What strain along [0001] under uniaxial stress puts the density of Zn4Hg4SeS7 (P3m1) at 6.021 g/cm³? Within 0.005 g/cm³ is good enough. We try settings one by one with PBE in the unnamed code. The choices are -4.5, -3, -1.5 and 0 %. Those are the only settings we can run.

At 0 %, the result is 5.953 g/cm³. That's our starting point. Our value is too low. Because stretching a crystal usually lowers its density, the next step is -3 %. It gives 6.020 g/cm³. That is inside the tolerance. We end the search after two runs.